### Screening crystals that contain tin by minimum direct gap

Which of 13 crystals that contain tin has a minimum direct gap of 0.477 eV, within 0.100 eV? The minimum direct gap is calculated with rSCAN in VASP, one candidate at a time.

The table lists the volume per atom of each candidate, taken from earlier calculations.

| candidate | structure | volume per atom (Å³) |
|---|---|---|
| Hf2SnO6 | Immm | 10.698 |
| Ca2ZrSnO6 | Fm-3m | 13.397 |
| Ba2ZrSnO6 | P4/mmm | 14.435 |
| Sn4PbTe5 | I4/mmm | 32.910 |
| Sn3N4 | Fd-3m | 13.139 |
| Sn4Pb2Se3S3 | Pm | 27.268 |
| SnO2 | I4_1/amd | 13.529 |
| Zr2SnPb3O9 | Amm2 | 14.360 |
| SnPbBi2O6 | R-3 | 16.290 |
| SnS2 | Fd-3m | 23.565 |
| NaSnSb | P6_3mc | 31.968 |
| TiSnPb2O6 | I4mm | 12.901 |
| Si4Ge5Sn | I-4 | 22.675 |

Earlier results for crystals that contain tin show that those with a larger volume per atom mostly have a smaller minimum direct gap. This guides the choice of candidate.

1. For SnS2, the first candidate, the minimum direct gap comes out as 1.605 eV.
2. Too high. Next comes Sn4PbTe5, with a larger volume per atom of 32.910 Å³. Result: 0.301 eV.
3. Linear estimate: a volume per atom of about 31.649 Å³. Nearest remaining candidate: NaSnSb, at 31.968 Å³. Result: 0.491 eV.

A match. Search finished after three runs.